**Finding the biaxial strain in the (001) plane at which KGaSe2 (I-42d) reaches a target minimum direct gap**

The goal is a minimum direct gap of 1.61 eV for KGaSe2 (I-42d), within 0.01 eV, by adjusting the biaxial strain in the (001) plane. The runs below were done with PBE+D3(BJ) in VASP 6.6.1. Before these calculations, the structures had been relaxed with a different method, r2SCAN. Of all the settings one might want, only 0, +0.8, +1.6 and +2.4 % can actually be computed.

Starting at 0 %, the calculation gives 1.81 eV. At an end of the range, the first value was too high. There is nothing further out to try, so the search steps inward to +0.8 %, where the value is 1.74 eV. From a straight line through the two most recent results, the target should be at about +2.29 %. The run at +2.4 %, as close as possible to that, gives 1.61 eV. That falls within the tolerance around the target, which ends the search.